## Search over share of Mg replaced by Zn for a wanted lattice parameter c of MgCN2 (R-3m)

Sought: the share of Mg replaced by Zn at which MgCN2 (R-3m) has a lattice parameter c of 14.05 Å, within 0.01 Å. Calculations with PBEsol in VASP 6.6.1. The available settings are limited to 0, 25, 50, 75 and 100 %.

At 0 % the value is 14.15 Å. The first run used the extreme setting, and its value was too high, so only settings on one side remain. Next is 25 %, giving 14.13 Å.

Correct direction but too small a step. Run at 50 % gives 14.09 Å. A straight line through the last two runs reaches the target at about 75 %. The nearest available setting, 75 %, gives 14.05 Å. With 14.05 Å at 75 %, the target of 14.05 Å is met after four runs.